Biaxial strain in the (010) plane as a means of setting the volume per atom of VCoSi (Pnma)

We seek the biaxial strain in the (010) plane at which the volume per atom of VCoSi (Pnma) equals 11.78 Å³ to within 0.01 Å³. The calculations use PBEsol as implemented in VASP. Runs are limited to 0, +1, +2 and +3 %, and no intermediate settings are available.

We begin at 0 %, which gives 11.67 Å³. So far the value is too low. It is known that stretching a crystal usually gives it more volume. The search therefore moves to +2 %, which gives 11.87 Å³.

The last two results define a straight line that meets the target at about +1.1 %. At +1 %, the nearest setting available, the value is 11.78 Å³. The target value is thus reached within the tolerance, and the search ends at this point.

For reference, every run discussed so far is summarised below, in the order in which it was made.

| strain (%) | volume per atom (Å³) |
|---|---|
| 0 | 11.67 |
| 2 | 11.87 |
| 1 | 11.78 |